**Finding the shear strain between [11-20] and [1-100] that gives Ru (hcp) the wanted Drude plasma energy**

This entry tracks the search for the shear strain between [11-20] and [1-100] that brings the Drude plasma energy of Ru (hcp) to 8.788 eV, within 0.006 eV, using PBEsol calculations in the unnamed code. We only have calculations at 0, +2.25, +4.5 and +6.75 %, so those are the settings to choose from.

Starting at +4.5 %, we get 8.842 eV.

The target is lower than that, but one point isn't enough to know which way to go. A run at +6.75 % gives 8.790 eV. That is within the tolerance, so the search stops here.